The target is a band gap of 0.66 eV for AlInSbP (Pmm2), within 0.01 eV. To find the biaxial strain in the (010) plane that gives it, runs with r2SCAN in GPAW were made. Only the following settings are available for the runs: -1.5, -0.75, 0, +0.75 and +1.5 %.

At +1.5 %, the first run gives 0.70 eV. A value that is too high, from a first run at an extreme setting, leaves settings on one side only. Next in line was 0 %, which gave 0.66 eV. Since the result falls within the tolerance of the target, the search ends.